The question here is which pressure sets the volume per atom of PtIrRuMo3 (Amm2) to 14.593 Å³, within 0.030 Å³, and we answer it with PBEsol calculations in VASP. Calculations are possible at 0, 4, 8, 12 and 16 GPa and at no intermediate or further settings.

The first run, at 16 GPa, gives 13.941 Å³. So far the result is too low, and pressure lowers the volume per atom. The search therefore continues with 8 GPa and obtains 14.252 Å³. A linear estimate from the last two runs places the target near −0.8 GPa. We run at 0 GPa, the closest setting available, and obtain 14.598 Å³. This lies within the tolerance of the target, so the search ends.